## Setting the band gap of In2PN (Pmc2_1) by thickness of a film with (110) faces

The aim is the thickness of a film with (110) faces at which the band gap of In2PN (Pmc2_1) comes to 0.63 eV, within 0.03 eV. The runs use r2SCAN+D4 in the unnamed code. Before these calculations, all structures had been relaxed with PBEsol. The accessible settings are limited to 6.6, 10, 13.3 and 16.6 Å.

The first run, at 13.3 Å, gives 0.75 eV. One run cannot show the direction for a value above the target. A run at 10 Å is added and gives 0.94 eV. That moved away from the target, so the search turns to 16.6 Å on the other side, which gives 0.62 eV. That result meets the target of 0.63 eV within the tolerance. The search stops after three runs.

The runs, in the order performed, are as follows.

<table>
<tr><th>thickness (Å)</th><th>band gap (eV)</th></tr>
<tr><td>13.3</td><td>0.75</td></tr>
<tr><td>10</td><td>0.94</td></tr>
<tr><td>16.6</td><td>0.62</td></tr>
</table>